Finding a suitable volume per atom among crystals of space group Pm

The aim is to find, among 11 crystals of space group Pm, a crystal with a volume per atom of 9.44 Å³, allowing 0.70 Å³. Calculations with PBEsol in VASP 6.6.1 are done for one candidate after another. The table below lists the mean atomic mass of each candidate, which is already known.

```
candidate      mean atomic mass (u)
YIn3O6                        52.94
Ta2W2Si7Ge                    83.23
ZnCd3Se4                      89.81
CdSnH2O4                      37.14
ScAlGa4In2As8                 73.74
CdHgTeSe                     129.89
BaTi2PbO6                     53.63
Al3Ga5In2N10                  39.96
GaIn3Tl4C6                    93.13
In2CuAg5                     104.07
CoNi2PdPt                     95.56
```

Earlier results for crystals of space group Pm show that those with a higher mean atomic mass mostly have a larger volume per atom. This trend guides the choice among the candidates. The first candidate is Ta2W2Si7Ge, and its volume per atom comes out as 14.06 Å³. As the value is too high, the next candidate should have a lower mean atomic mass. For ScAlGa4In2As8, with 73.74 u, the calculation gives 24.75 Å³. Contrary to the expected tendency, ScAlGa4In2As8 lies further from the target. The mean atomic mass alone does not decide the outcome, and we continue. Being above the target, this result leads us to CdSnH2O4, which has a lower mean atomic mass of 37.14 u. The calculation returns 10.08 Å³. This crystal is therefore the one being looked for, and the search stops.